## Volume per atom of Ga2CuPSe2 (I-4m2) as a function of share of Se replaced by S

We want to know the share of Se replaced by S at which Ga2CuPSe2 (I-4m2) has a volume per atom of 19.5 Å³, to within 0.1 Å³. The runs below were done with r2SCAN+D3(BJ)-ATM in the unnamed code. Keep in mind that runs exist for 0, 25, 50, 75 and 100 % only.

At 100 %, the first run gives 19.0 Å³. The first run was made at an extreme setting, and the result was below the target. Only one side of the range is left to try. With 50 % the value is 20.0 Å³. A straight line through the two latest points meets the target at roughly 75 %, so the next run is at the nearest available setting, 75 %. It yields 19.5 Å³. With this result the target of 19.5 Å³ is met, and the search ends.